**Solution: tuning the uniaxial stress of PdPtSi2 (Pmn2_1) through the strain along [010] under uniaxial stress**

Here I determine the strain along [010] under uniaxial stress at which PdPtSi2 (Pmn2_1) reaches a uniaxial stress of 2.556 GPa, within 0.600 GPa, by calculation with r2SCAN in VASP 6.6.1. For the calculations, I am limited to -3, -1.5, +1.5 and +3 %.

The first run, at +3 %, gives 4.897 GPa.
The result is too high. I know that more stretching needs more tensile stress, so the next setting is +1.5 %. It gives 2.659 GPa.
With this I have met the target of 2.556 GPa after two runs.